# Biaxial strain in the (001) plane needed for a chosen in-plane stress in Ba2ZrS4 (I4/mmm)

For Ba2ZrS4 (I4/mmm), we look for the biaxial strain in the (001) plane that brings the in-plane stress to −1.7 GPa, to within 0.2 GPa, using LDA calculations in SIESTA. Runs can be done only at -1, -0.5, +0.5 and +1 %, and at no other settings.

The search opens with a run at +0.5 %. The result is 0.7 GPa. −0.5 % comes next, because the value is too high and more stretching needs more tensile stress. This run gives −0.8 GPa. Using a straight line through the two latest runs, the estimate is about −1.10 %. The nearest setting available is −1 %. Result: −1.7 GPa. This is close enough to −1.7 GPa, and the search ends.